Which biaxial strain in its plane gives VTeSe (single layer) a band gap of 0.24 eV, within 0.01 eV? Runs with PBE in GPAW settle the question. Calculations are available only at the following settings: -0.5, 0, +0.5 and +1 %.

Starting at -0.5 %, the value comes out as 0.17 eV. Because the first setting lay at the limit of the range and the value came out too low, only one side is left to search. The run at 0 % gives 0.21 eV.

The last two runs, joined by a straight line, meet the target at about +0.38 %. The run at +0.5 %, the nearest available, gives 0.24 eV. The target of 0.24 eV is thus met within the tolerance, and the search stops here.